For 10 crystals of space group Pm-3m, the task is to find one whose longitudinal speed of sound equals 9.439 km/s within 0.200 km/s, by calculating the longitudinal speed of sound of single candidates in VASP with PBEsol. Values of mean nearest-neighbour distance from earlier calculations are given for all candidates in the following table.

```
candidate,mean nearest-neighbour distance (Å)
K8Se3S,3.239
CaPb3Te4,3.209
Mg3CuO4,2.099
InFe3C,2.065
CdNi3N,2.059
SrB6,1.890
NaLi3H4,2.124
La3MgO,2.731
TaO,2.097
K3SeF,2.747
```

The choice of candidates is guided by earlier results for crystals of space group Pm-3m, in which a larger mean nearest-neighbour distance mostly goes with a lower longitudinal speed of sound.

1. K3SeF was calculated first and yielded 4.108 km/s.
2. As the last result is too low, CdNi3N, with a smaller mean nearest-neighbour distance (2.059 Å), was calculated next and gave 5.913 km/s.
3. To bring the value up, the next pick had a smaller mean nearest-neighbour distance. It was SrB6, whose mean nearest-neighbour distance was 1.890 Å, and the result was 9.306 km/s.

The target of 9.439 km/s is thereby met within the tolerance, and this crystal is identified as the one sought.